The aim here is to find the strain along [0001] under uniaxial stress at which the maximum zone-centre phonon frequency without LO shift of MgZnCdO3 (P3m1) reaches 537.9 cm⁻¹ within 1.0 cm⁻¹, using PBE calculations in VASP 6.6.1. Runs are available at 0, +1.5, +3 and +4.5 % and at no other settings, which means the setting in question can only be one of these.

The initial run is made at +1.5 % and gives 558.1 cm⁻¹. Being too high, this value calls for a second run to settle the direction, made at 0 % and giving 565.5 cm⁻¹.

From a straight line through the last two runs, the target should be reached at about +5.6 %. The next run is therefore made at +4.5 %, the nearest setting available, and gives 537.6 cm⁻¹. This satisfies the tolerance, and the search is complete.